We looked for the biaxial strain in the (001) plane that brings the minimum direct gap of LuYSi2O7 (C2) to 4.772 eV, with a tolerance of 0.020 eV, using vdW-DF2 in SIESTA. The structures we used were relaxed beforehand with a different method, PBE. The runs were limited to -1.6, -0.8, 0, +0.8 and +1.6 %, so no other settings were available to us.

The first run, at 0 %, gives 4.686 eV. The result is too low. With only one point the direction is unclear, so we checked −0.8 % as well: 4.774 eV. That is within the tolerance, so the search stops here.